## Selecting by minimum direct gap among crystals of space group P1

Among 11 crystals of space group P1, I wanted to find one with a minimum direct gap of 2.76 eV, allowing 0.07 eV. Rather than calculating all of them, I computed the minimum direct gap with PBE+D3(BJ) in GPAW for one candidate after another. I begin with the formation energy of the candidates, known from earlier calculations and given in the table below.

| candidate | formation energy (eV/atom) |
|---|---|
| YTaBr2Cl6 | -1.72 |
| SeS | -0.02 |
| Bi3As5O12 | -1.18 |
| Zr2Br5Cl3 | -1.76 |
| YTaBr7F | -1.73 |
| HfTiBr5Cl3 | -1.64 |
| Zr2Br3Cl5 | -1.84 |
| W4Se3S5 | -0.81 |
| SnSeS | -0.46 |
| Mo3Se2S4 | -0.91 |
| YTaIBr7 | -1.46 |

For crystals of space group P1, previous results indicate that the minimum direct gap is mostly smaller when the formation energy is higher. This tells me which candidate to take next. A first calculation, for YTaBr2Cl6, gives 1.68 eV. The result is below the target. Moving to a lower formation energy, I took Zr2Br3Cl5, at -1.84 eV/atom, which gives 3.07 eV. A straight line through the last two results puts the target at a formation energy of about -1.81 eV/atom. Of the remaining candidates, Zr2Br5Cl3 comes nearest, at -1.76 eV/atom, and it gives 2.81 eV. With this, I have found the crystal sought. The search took three runs.